### Which strain along [010] under uniaxial stress yields the wanted volume per atom for Si5Ge3 (Cmm2)

Runs with Tersoff in LAMMPS 22 Jul 2025 search for the strain along [010] under uniaxial stress that brings the volume per atom of Si5Ge3 (Cmm2) to 20.86 Å³, within 0.02 Å³. The available settings are -1.6, -0.8, 0, +0.8 and +1.6 %, and nothing in between can be run.

A first calculation at 0 % returns 20.95 Å³.

Current value: too high. It is known that stretching a crystal usually gives it more volume. Accordingly, −0.8 % comes next and gives 20.87 Å³. That is within the tolerance of the target, so the search ends.